**Screening crystals that contain tin for a given minimum direct gap**

Among 15 crystals that contain tin, one is sought whose minimum direct gap equals 1.635 eV within 0.090 eV. Each candidate is calculated in turn with HSE06@PBE in GPAW 26.7.0. The atomic positions and cell shapes were optimized in advance with another method, r2SCAN+D3(BJ).

The table lists each candidate together with its mean atomic mass, which is already known.

```
candidate,mean atomic mass (u)
ZnSnO2 (P4mm),54.0
GeSn2Se6 (C2/m),87.1
SnSeS (P2_1/m),76.6
ZrSn3Se4S4 (P-3m1),74.3
ZnSn5O6 (Pm),62.9
MgSn3O4 (Pmm2),55.6
MgSn5O6 (Pmm2),59.5
ZnSn5O6 (P4mm),62.9
PtSnSe2S2 (P3m1),89.3
GeSn2Se6 (P-31m),87.1
CdSnO2 (P2_1/m),65.8
SnO2 (P6_3mc),50.2
SnO2 (CdI2 type),50.2
GeSnSe2S2 (Pm),68.9
ZnSnO2 (P4/nmm),54.0
```

Among crystals that contain tin, a higher mean atomic mass has mostly gone with a smaller minimum direct gap in earlier results, and the search makes use of this. Starting with SnO2 (CdI2 type), the search obtains a minimum direct gap of 3.590 eV. The value exceeds the target. The next choice is GeSn2Se6 (C2/m), which has a higher mean atomic mass of 87.1 u, and the calculation gives 0.855 eV. A linear estimate from the last two results suggests a mean atomic mass of roughly 76.6 u. The closest remaining candidate is SnSeS (76.6 u), which yields 1.667 eV. Since this result is within the tolerance of the target value, the search among the candidates is complete.